Consider 13 crystals that contain indium. Using SevenNet-0+D3(BJ) in SevenNet 0.13.0, we calculate the bulk modulus candidate by candidate until one reaches 147.40 GPa within 6.00 GPa.

The mean nearest-neighbour distance of every candidate is already known from earlier calculations, and the values are collected in the following table.

\begin{tabular}{lrr}
\hline
candidate & structure & mean nearest-neighbour distance (Å) \\
\hline
Al2GaIn4P7 & R3m & 2.43 \\
AlGa3In2Sb6 & P3m1 & 2.69 \\
MgIn4CdO8 & F-43m & 2.14 \\
InSe & P6\_3/mmc & 2.66 \\
Lu2InN3 & Immm & 2.34 \\
AlGa2InSbAs3 & P3m1 & 2.51 \\
AlGaIn2S6 & P-6m2 & 2.43 \\
GaInS2 & P6\_3mc & 2.44 \\
ScAl2InO6 & P2\_1/c & 1.84 \\
ScInCu2O4 & C2/m & 1.92 \\
Sr2TaInO6 & P4/mmm & 2.16 \\
In4SiGe3O14 & R-3m & 1.93 \\
AlGaIn2O6 & R3 & 1.97 \\
\hline
\end{tabular}

Earlier results for crystals that contain indium show that mean nearest-neighbour distance and bulk modulus mostly move in opposite directions, so that a larger mean nearest-neighbour distance tends to go with a smaller value of bulk modulus. We use this to guide the choice among the candidates.

1. The first candidate is In4SiGe3O14, and its bulk modulus comes out as 213.22 GPa.
2. This is too high, so we turn to a crystal with a larger mean nearest-neighbour distance: Sr2TaInO6, whose mean nearest-neighbour distance is 2.16 Å. It gives 152.00 GPa.

The result meets the condition, so this is the crystal sought, found after two runs.